## The search for a specified minimum direct gap among films with (0001) faces

Among 13 films with (0001) faces, we seek one with a minimum direct gap of 1.09 eV (within 0.20 eV). Candidates are calculated singly, with PBEsol in GPAW, until one meets this.

For each candidate, the mean nearest-neighbour distance is already known from previous calculations. These values are collected below.

| candidate | crystal structure | film | mean nearest-neighbour distance (Å) |
|---|---|---|---|
| Se2C5O8(0001) | – | 8 Å, Se at the surface | 1.4289 |
| Ge3N4(0001) | – | 8 Å, N at the surface | 1.8121 |
| Na3Sb(0001) | P6_3/mmc | 18.9 Å | 3.0923 |
| MgGeO3(0001) | R-3 | 13.8 Å | 1.9056 |
| Si4F(0001) | – | 13 Å, H-capped, F at the surface | 2.0579 |
| SiO2(0001) | P3_121 | 5.5 Å | 1.5860 |
| Al2O3(0001) | R-3c | 10.8 Å | 1.8156 |
| RbMo3Te3(0001) | P6_3/m | 9.1 Å | 2.7932 |
| Te(0001) | P3_121 | 5.9 Å | 3.0221 |
| Na3Bi(0001) | P6_3/mmc | 4.8 Å | 3.1003 |
| TiZnO3(0001) | R-3 | 18.4 Å | 1.8974 |
| Bi(0001) | R-3m | 3.9 Å | 3.0738 |
| YOF(0001) | R-3m | 18.8 Å | 2.2884 |

Within films with (0001) faces, earlier calculations suggest that a larger mean nearest-neighbour distance usually comes with a smaller minimum direct gap. That tendency guides which candidate is tried next.

First, TiZnO3(0001) is calculated, giving 3.11 eV.

Since the value exceeds the target, the next candidate should have a larger mean nearest-neighbour distance. This is RbMo3Te3(0001), at 2.7932 Å, which yields 0.23 eV.

As the result lies below the target, the next choice is Si4F(0001), with a smaller mean nearest-neighbour distance of 2.0579 Å. It gives 1.06 eV.

This is the crystal that was sought, so the search stops after three runs.